We want the biaxial strain in the (001) plane at which SiGe5N8 (Cc) has a minimum direct gap of 3.811 eV, to within 0.020 eV, and we find it with r2SCAN calculations in the unnamed plane-wave code. Runs are possible at -2.4, -1.6, -0.8 and 0 %, and at no other settings.

The search opens at 0 %, with a result of 3.369 eV.

The opening run sat at one end of the range of settings, and its value was too low. With only one direction left to explore, we move to -1.6 %, which produces 3.689 eV.

The last two runs, joined by a straight line, reach the target at roughly -2.21 %. So the next run is at -2.4 %, the nearest setting available, giving 3.815 eV.

With this result inside the tolerance, the search is complete after three runs.